## Matching the mean nearest-neighbour distance of PdPt (P4/mmm) to a target value through the thickness of a film with (110) faces

The thickness of a film with (110) faces at which the mean nearest-neighbour distance of PdPt (P4/mmm) reaches 2.6994 Å, within 0.0010 Å, is sought by calculations with PBEsol in Quantum ESPRESSO 7.5. Calculations are available for 5.8, 9.7, 13.6 and 17.5 Å only.

At 13.6 Å, the first run yields 2.7191 Å.

The value exceeds the target, but the direction of change cannot be told from a single run. A further run at 5.8 Å gives 2.6993 Å.

With this, the tolerance is satisfied. In total, two runs were made.